Using Quantum ESPRESSO with LDA, candidates from 10 films with (11-20) faces are calculated one by one until the surface energy matches 0.250 J/m² within 0.050 J/m². The table below lists the mean nearest-neighbour distance of every candidate, taken from earlier calculations.

```json
[
  {"candidate": "GaInN2(11-20)", "crystal structure": "P3m1", "film": "6.6 Å", "mean nearest-neighbour distance (Å)": 1.9216},
  {"candidate": "LiNbO3(11-20)", "crystal structure": "R3c", "film": "10.1 Å", "mean nearest-neighbour distance (Å)": 1.8678},
  {"candidate": "Al3In2As3P2(11-20)", "crystal structure": "R3m", "film": "4.0 Å", "mean nearest-neighbour distance (Å)": 2.3845},
  {"candidate": "ZrHfN2(11-20)", "crystal structure": "P-6m2", "film": "4.7 Å", "mean nearest-neighbour distance (Å)": 2.0887},
  {"candidate": "YCoO3(11-20)", "crystal structure": "R-3c", "film": "7.9 Å", "mean nearest-neighbour distance (Å)": 1.9184},
  {"candidate": "LiAsO3(11-20)", "crystal structure": "R-3", "film": "9.6 Å", "mean nearest-neighbour distance (Å)": 1.8151},
  {"candidate": "InBP2(11-20)", "crystal structure": "R3m", "film": "7.2 Å", "mean nearest-neighbour distance (Å)": 2.0669},
  {"candidate": "MnBi(11-20)", "crystal structure": "NiAs type", "film": "6.2 Å", "mean nearest-neighbour distance (Å)": 2.7424},
  {"candidate": "K2ICl(11-20)", "crystal structure": "R-3m", "film": "11.4 Å", "mean nearest-neighbour distance (Å)": 3.0792},
  {"candidate": "GePb(11-20)", "crystal structure": "R-3m", "film": "5.1 Å", "mean nearest-neighbour distance (Å)": 2.8091}
]
```

Earlier results for films with (11-20) faces show that those with a larger mean nearest-neighbour distance mostly have a lower surface energy, and this guides the choice. As a first candidate, MnBi(11-20) gives 1.090 J/m². Since the result is too high, we pick a crystal with a larger mean nearest-neighbour distance, namely K2ICl(11-20) (3.0792 Å), and get 0.277 J/m². Since the result lies within the tolerance, the search is over and this crystal is the one sought.